Candidates from a set of 13 crystals of space group P-1 are calculated one at a time with PBE in VASP, until one shows a mean nearest-neighbour distance of 1.867 Å within 0.040 Å.

We list the known mean atomic mass of all candidates below.

| candidate | mean atomic mass (u) |
|---|---|
| Ca3CdC4O12 | 24 |
| TaNbMo2As4 | 96 |
| Cs2Na2SiO4 | 45 |
| SiGe2SnO8 | 35 |
| TaNb2VO8 | 45 |
| Rb3AgAu2C6N6 | 51 |
| CaAs2H4O8 | 21 |
| Y2TaNbO8 | 48 |
| Bi3PO7 | 70 |
| Bi3AsO7 | 74 |
| Pb10TeSeS8 | 127 |
| YAl10InN12 | 27 |
| MgMoH2O5 | 22 |

The choice follows a trend from earlier results for crystals of space group P-1: those with a higher mean atomic mass mostly show a larger mean nearest-neighbour distance. We start with Pb10TeSeS8, whose mean nearest-neighbour distance comes out at 2.990 Å. Since the result is too high, the next candidate has a lower mean atomic mass. For Cs2Na2SiO4 (45 u), we obtain 2.088 Å. A linear estimate from the last two points suggests a mean atomic mass near 25 u. The closest remaining candidate is Ca3CdC4O12, at 24 u, giving 1.509 Å. The straight line through the last two results meets the target at a mean atomic mass of about 37 u, so SiGe2SnO8, with 35 u, comes next. It gives 1.861 Å. With this result, the search finds the crystal that matches the target of 1.867 Å.